In this exercise, the biaxial strain in the (0001) plane is varied until the in-plane stress of YGa2InO6 (P-3m1) lies within 0.70 GPa of -8.50 GPa. The in-plane stress is calculated with PET-OMAD-S in UPET. Keep in mind that calculations are possible at -3, -1.5, +1.5 and +3 % only.

The first run, at -1.5 %, gives -3.93 GPa. So far the result is too high, and it is known that more stretching needs more tensile stress. The search therefore continues with -3 % and obtains -8.72 GPa. Since this is within the tolerance, no further runs are needed. In total the search took two runs.